We looked for a crystal among 11 crystals of space group P2/c whose band gap is 0.48 eV, with a tolerance of 0.10 eV. Each candidate was calculated in turn with r2SCAN in the unnamed plane-wave code. Here are the formation energies of all the candidates, as found in earlier calculations.

| candidate | formation energy (eV/atom) |
|---|---|
| ZnSnO3 | -1.58 |
| TaGaO4 | -2.69 |
| NiWO4 | -1.99 |
| NbInO4 | -2.51 |
| CuWO4 | -1.78 |
| TaBiO4 | -2.40 |
| TaAlO4 | -3.20 |
| AlGaCu2O4 | -1.89 |
| NbFeO4 | -2.39 |
| ScTaO4 | -3.49 |
| TaInO4 | -2.63 |

Earlier results for crystals of space group P2/c show that those with a higher formation energy mostly have a smaller band gap. We used this to guide which candidate to try. For ScTaO4, our first candidate, we get a band gap of 4.66 eV. Since this is too high, the next candidate should have a higher formation energy. We chose NiWO4 (-1.99 eV/atom) and got 1.71 eV. The value is above the target, so we picked ZnSnO3, which has a higher formation energy (-1.58 eV/atom). Its result is 0.00 eV. A straight line through the last two results puts the target at a formation energy of about -1.70 eV/atom. Of the candidates left, CuWO4 comes nearest (-1.78 eV/atom), and it gives 0.55 eV. Since this is within the tolerance of the target, we can stop here.